Search over strain along [100] under uniaxial stress for a target mean nearest-neighbour distance of Fe2Co2Ni3Pt (Pmm2)

Calculations with EAM in LAMMPS 22 Jul 2025 were used to find the strain along [100] under uniaxial stress giving Fe2Co2Ni3Pt (Pmm2) a mean nearest-neighbour distance of 2.4914 Å, within 0.0010 Å. Runs were possible only at the following settings: -2.4, -1.6, -0.8 and 0 %.

The first run, at −0.8 %, gave 2.4996 Å. The next setting, −1.6 %, was chosen on the side indicated by the fact that stretching a crystal usually moves its atoms apart, as the value so far was too high. It gave 2.4943 Å. A straight line through the last two runs reached the target at about −2.04 %. The nearest setting available, −2.4 %, gave 2.4891 Å. No setting met the tolerance. The target of 2.4914 Å lay between the results for the neighbouring settings −2.4 % and −1.6 %, but neither was close enough. The closer of the two was −2.4 %, with 2.4891 Å. A straight line between the two results reached the target at about −2.05 %.